## Search over biaxial strain in the (100) plane for a given volume per atom of Ag5PdSn2 (Pmm2)

This section determines, by MACE-MPA-0 calculations in MACE, the biaxial strain in the (100) plane that brings the volume per atom of Ag5PdSn2 (Pmm2) to 19.05 Å³ with a tolerance of 0.03 Å³. Only the settings 0, +1, +2 and +3 % are available for these runs.

Run one is made at 0 % and gives 18.89 Å³.

It is known that stretching a crystal usually gives it more volume. With the present value too low, the search therefore moves to +2 %, which returns 19.23 Å³.

A straight line through the last two runs reaches the target at about +0.9 %. The nearest available setting is +1 %, which gives 19.06 Å³.

This is within tolerance of the target, so the search ends here.